Here the search runs over 11 films with (0001) faces: the aim is a surface energy of 1.50 J/m², within 0.05 J/m², and each candidate is calculated on its own with MACE-MPA-0+D3(BJ) in MACE 0.3.16. Earlier calculations already give the mean nearest-neighbour distance of each candidate, as the table below shows.

| candidate | crystal structure | film | mean nearest-neighbour distance (Å) |
|---|---|---|---|
| Ga2O3(0001) | R-3c | 9.0 Å | 1.89 |
| Al2O3(0001) | R-3c | 13.0 Å | 1.82 |
| Na3Sb(0001) | P6_3/mmc | 14.2 Å | 3.07 |
| Sc2O3(0001) | R-3c | 9.4 Å | 2.03 |
| Lu2O3(0001) | P-3m1 | 11.4 Å | 2.21 |
| YbMg2Sb2(0001) | P-3m1 | 22.2 Å | 2.88 |
| ZnSnO3(0001) | R-3 | 9.5 Å | 1.99 |
| Ge3N4(0001) | P6_3/m | 4.7 Å | 1.80 |
| NaMo3Se3(0001) | P6_3/m | 11.2 Å | 2.66 |
| SiO2(0001) | P3_221 | 9.2 Å | 1.60 |
| In2O3(0001) | R-3c | 12.3 Å | 2.10 |

Earlier results for films with (0001) faces show that those with a larger mean nearest-neighbour distance mostly have a lower surface energy, which helps to guide the choice. Beginning with Ge3N4(0001), we obtain a surface energy of 2.01 J/m². Since the value is above the target, a crystal with a larger mean nearest-neighbour distance comes next. Lu2O3(0001), whose mean nearest-neighbour distance is 2.21 Å, yields 1.05 J/m². A straight line through the last two points suggests a mean nearest-neighbour distance near 2.02 Å. Of those left, Sc2O3(0001) (2.03 Å) comes closest, and yields 1.73 J/m². A straight line through the last two results puts the target at a mean nearest-neighbour distance of about 2.09 Å. The nearest of the remaining candidates is In2O3(0001), at 2.10 Å, and it gives 1.47 J/m². This crystal is the one the search set out to find.